Adjusting share of Sn replaced by Ge to reach a set formation energy for SnF2 (P4_12_12)

Objective: a formation energy of −2.27 eV/atom ± 0.01 eV/atom for SnF2 (P4_12_12), reached by adjusting the share of Sn replaced by Ge. Method: PBE, run in the unnamed plane-wave code. Calculations are restricted to the settings 0, 25, 50, 75 and 100 %.

The first run, at 25 %, gives −2.22 eV/atom. Above target. A run at 75 % is added to determine the direction and returns −2.14 eV/atom. The value moved away from the target, so 0 %, on the opposite side, is run next. Result: −2.27 eV/atom. This is within tolerance of the target, and the search ends.